### Ionisation energy as the selection criterion among films with (11-20) faces that contain oxygen

Which of 13 films with (11-20) faces that contain oxygen has an ionisation energy of 3.822 eV, within 0.200 eV? To answer this, r2SCAN calculations in VASP were run for one candidate at a time.

For reference, the candidates' band gaps from earlier calculations were as follows.

<table>
<tr><th>candidate</th><th>crystal structure</th><th>film</th><th>band gap (eV)</th></tr>
<tr><td>Al3GaO6(11-20)</td><td>R-3</td><td>4.9 Å</td><td>4.082</td></tr>
<tr><td>ZnSiO3(11-20)</td><td>R3m</td><td>7.8 Å</td><td>3.425</td></tr>
<tr><td>TiO2(11-20)</td><td>P6_222</td><td>9.5 Å</td><td>3.389</td></tr>
<tr><td>InGaZnO4(11-20)</td><td>R3m</td><td>8.3 Å</td><td>1.849</td></tr>
<tr><td>NaNbO3(11-20)</td><td>R3c</td><td>11.0 Å</td><td>3.031</td></tr>
<tr><td>Cs2O(11-20)</td><td>R-3m</td><td>4.1 Å</td><td>1.040</td></tr>
<tr><td>KBrO3(11-20)</td><td>R3m</td><td>11.9 Å</td><td>4.441</td></tr>
<tr><td>LuGaO3(11-20)</td><td>R3c</td><td>5.4 Å</td><td>3.217</td></tr>
<tr><td>TiSbO3(11-20)</td><td>R3m</td><td>5.6 Å</td><td>0.495</td></tr>
<tr><td>NaCoO2(11-20)</td><td>R-3m</td><td>8.7 Å</td><td>0.499</td></tr>
<tr><td>LiTaO3(11-20)</td><td>R3c</td><td>5.2 Å</td><td>4.426</td></tr>
<tr><td>CaSb2O6(11-20)</td><td>P-31m</td><td>5.3 Å</td><td>2.821</td></tr>
<tr><td>NaCNO(11-20)</td><td>R3m</td><td>5.2 Å</td><td>5.051</td></tr>
</table>

The choice of candidates followed a trend seen in earlier results for films with (11-20) faces that contain oxygen: where the band gap was larger, the ionisation energy was mostly higher as well. For InGaZnO4(11-20), the first candidate, the result was 6.239 eV. The result lay above the target. The next candidate, NaCoO2(11-20), had a smaller band gap (0.499 eV) and gave 3.683 eV. With this result inside the tolerance, the crystal was identified and no further candidates were examined. The search used two runs.